## Finding the pressure at which ZrO (P-62m) reached the change in volume per atom we wanted

We wanted to find the pressure at which ZrO (P-62m) had a change in volume per atom of -6.33 %, give or take 0.30 %. For that we ran mBEEF in VASP 6.6.1. Only the settings 5, 10, 15 and 20 GPa are admissible for the calculations.

We started at 10 GPa and got -4.38 %. Since the result was too high and one run said nothing about the direction, the next run went at 5 GPa. It came out at -2.31 %. From the last two runs, a linear estimate gave about 14.7 GPa. We could not run exactly there, so we took 15 GPa and got -6.24 %. That landed within the tolerance, which ended the search.

The table below lists every run described above, in the order they were made.

| pressure (GPa) | change in volume (%) |
|---|---|
| 10 | -4.38 |
| 5 | -2.31 |
| 15 | -6.24 |